This section asks which biaxial strain in the (110) plane gives Ti2C (Fd-3m) a volume per atom of 13.29 Å³, within 0.03 Å³. Each run is a PET-MAD-S 1.6 calculation in UPET. We can run calculations at -1.6, -0.8, 0, +0.8 and +1.6 %, and at no other settings.

Our first run is at -1.6 % and gives 13.01 Å³.

So far the value is too low. Since stretching a crystal usually gives it more volume, the next run moves to the side that this points to, with -0.8 %, and gives 13.14 Å³.

A linear estimate through the two most recent results points to about +0.12 %. At 0 %, the nearest setting available, we get 13.29 Å³.

This is close enough to the target of 13.29 Å³, within the tolerance, and the search ends after three runs.

The following table brings together each of the runs described above, kept in their original order.

```
strain (%)  volume per atom (Å³)
-1.6                       13.01
-0.8                       13.14
0                          13.29
```